Screening crystals that contain aluminium for a given minimum direct gap

Which of the 12 crystals that contain aluminium has a minimum direct gap within 0.200 eV of 3.785 eV? I calculated the candidates in turn with WC, using ABINIT. Before these calculations, the structures were relaxed with a different method, PBEsol.

The candidates and their known mean atomic masses are as follows.

```
candidate  structure  mean atomic mass (u)
AlInP2         P-4m2                  50.9
Al2SbAs          R3m                  62.7
MgAl2O4       spinel                  20.3
Ga3AlN4         P3m1                  36.5
AlHO2         Pmn2_1                  15.0
ScAlInN3          Cm                  38.1
LuAlO3      P6_3/mmc                  50.0
ZnAl2O4       spinel                  26.2
Sc4AlN5         Immm                  27.7
ScAl2GaN4      P-42m                  28.1
Al4Sb3As        P3m1                  68.5
Al3Sb2As        P3m1                  66.6
```

Among crystals that contain aluminium, a higher mean atomic mass has generally gone together with a smaller minimum direct gap in earlier results. The selection here is guided accordingly.

For the first candidate, ScAl2GaN4, the minimum direct gap comes out as 3.346 eV. Too low, so Sc4AlN5 was next, as its mean atomic mass of 27.7 u is lower. The result was 0.742 eV. The result for Sc4AlN5 moved away from the target, against the rule of thumb, so the mean atomic mass is evidently not all that counts. Since the result is below the target, I chose a crystal with a lower mean atomic mass, namely AlHO2 (15.0 u), which gave 6.084 eV. A linear estimate from the last two results points to a mean atomic mass near 20.5 u. The closest remaining candidate is MgAl2O4, at 20.3 u, which gives 5.212 eV. A linear estimate from the last two points places the target near a mean atomic mass of 29.0 u. The closest remaining candidate is ZnAl2O4, at 26.2 u, which yielded 3.957 eV. This crystal is therefore the one that was sought.